A prescribed density for RbMnSb (P4/nmm) and the biaxial strain in the (001) plane required to reach it

For RbMnSb (P4/nmm), the biaxial strain in the (001) plane is sought at which the density amounts to 4.748 g/cm³, with a tolerance of 0.010 g/cm³. Calculations with PBEsol in VASP serve to find it. The settings open to calculation are restricted to -1.5, 0, +1.5 and +3 %.

At 0 %, the first run yields 4.880 g/cm³. The value obtained so far is too high. Since stretching a crystal usually lowers its density, the next run is made at +1.5 %, which gives 4.813 g/cm³. A linear estimate from the last two runs places the target at about +3.0 %. The run is therefore made at +3 %, the nearest available setting, and yields 4.745 g/cm³. The deviation from the target of 4.748 g/cm³ is within the tolerance, so the search stops here, after three runs in all.